Which pressure gives LiICl2 (R-3m) the volume per atom we want?

For LiICl2 (R-3m), the aim is a volume per atom of 29.175 Å³, within 0.800 Å³. The question is what pressure gets there, and PET-OMat-S+D3(BJ) calculations in UPET answer it. The calculations can only be run at a fixed set of settings: 0, 1.5, 3 and 4.5 GPa.

The first run, at 0 GPa, gives 31.211 Å³. The result so far is too high, and physics points the way: pressure lowers the volume per atom. Moving accordingly to 3 GPa gives 25.512 Å³.

By a linear estimate from the last two runs, the target lies near 1.1 GPa. The run at 1.5 GPa, the nearest setting available, gives 27.367 Å³. Here the search comes up empty. Results for the neighbouring settings 0 GPa and 1.5 GPa enclose the target of 29.175 Å³, but both miss the tolerance. Closest is 1.5 GPa, at 27.367 Å³, and a straight line between the two results meets the target near 0.8 GPa.